# The mean nearest-neighbour distance of ZnAlNO (Pca2_1) as a function of thickness of a film with (100) faces

At which thickness of a film with (100) faces does the mean nearest-neighbour distance of ZnAlNO (Pca2_1) reach 1.8358 Å, within 0.0030 Å? Calculations with HSE06 in the unnamed code are used to answer this. Calculations are available at 5.5, 8.2, 11 and 13.7 Å and at no other settings.

A first calculation is made at 11 Å and returns 1.8276 Å.

With only one value, and that one below the target, the direction of the next step is not yet known. A run at 5.5 Å is therefore added, giving 1.7826 Å.

The value moved away from the target. A run at 13.7 Å, on the other side, yields 1.8360 Å.

This lies within the tolerance of the target, and the search ends after three runs.